## A search of films with (110) faces that contain iridium for a prescribed surface energy

This entry searches 10 films with (110) faces that contain iridium for a surface energy of 2.09 J/m², allowing a deviation of 0.07 J/m². Each candidate is calculated separately with PBEsol in GPAW. Earlier calculations provide the mean nearest-neighbour distance for every candidate. These values are given in the following table.

```
candidate      crystal structure    film  mean nearest-neighbour distance (Å)
Ta2NbIr(110)             Heusler   4.5 Å                               2.6310
AlIr(110)              CsCl type  10.6 Å                               2.5444
IrO2(110)                   Pa-3   3.4 Å                               1.8818
IrRu(110)                 P4/mmm   7.6 Å                               2.5768
CuIr(110)                 P4/mmm  11.3 Å                               2.5877
Mn2AuIr(110)              P4/mmm   5.9 Å                               2.6316
Ir(110)                      fcc  16.3 Å                               2.6472
LiGa2Ir(110)             Heusler   8.5 Å                               2.5638
LiBeCuIr(110)              F-43m   5.9 Å                               2.3347
AlGaIrRu(110)               P4mm   8.5 Å                               2.5502
```

For films with (110) faces that contain iridium, previous results indicate that the surface energy is mostly higher where the mean nearest-neighbour distance is larger. The choice of the next candidate is based on this trend.

The first calculation concerns IrRu(110), and the result is 3.46 J/m². As the result exceeds the target, the next candidate should have a smaller mean nearest-neighbour distance. LiBeCuIr(110), with 2.3347 Å, gives 1.57 J/m². Being too low, this result points to a crystal with a larger mean nearest-neighbour distance. The choice falls on AlIr(110) (2.5444 Å), which yields 2.10 J/m². Its value lies within the tolerance, and this crystal is accordingly the one that was sought. The search required three runs.